## Setting biaxial strain in the (010) plane so that Cd3Te2Se (Imm2) has the wanted density

Question: at which biaxial strain in the (010) plane does the density of Cd3Te2Se (Imm2) reach 5.840 g/cm³, within 0.008 g/cm³? Answered with WC calculations in SIESTA 5.4.2. The available settings are -1.5, -0.75, 0, +0.75 and +1.5 %, and no runs can be made at other values.

The first run, at 0 %, gives 5.755 g/cm³. Current value: too low. It is known that stretching a crystal usually lowers its density. This points to -0.75 % as the next setting, and it gives 5.797 g/cm³. Drawing a straight line through the last two results gives about -1.52 %. -1.5 % is the nearest setting and yields 5.837 g/cm³. That lies close enough to the target of 5.840 g/cm³, and the search stops here after three runs.